### Finding the thickness of a film with (110) faces that gives AlN (zinc blende) its target minimum direct gap

We want the thickness of a film with (110) faces at which the minimum direct gap of AlN (zinc blende) comes to 2.105 eV, give or take 0.030 eV, and we are finding it with PBE in VASP. We can carry out the calculations at 4.7, 7.8, 10.9 and 14 Å, and at no other settings.

We started at 10.9 Å and got 2.732 eV. That is too high, and one run doesn't tell us which way to go, so we tried 4.7 Å next. It gives 2.104 eV. We are now within the tolerance of the target, so no further runs are needed. In total the search took two runs.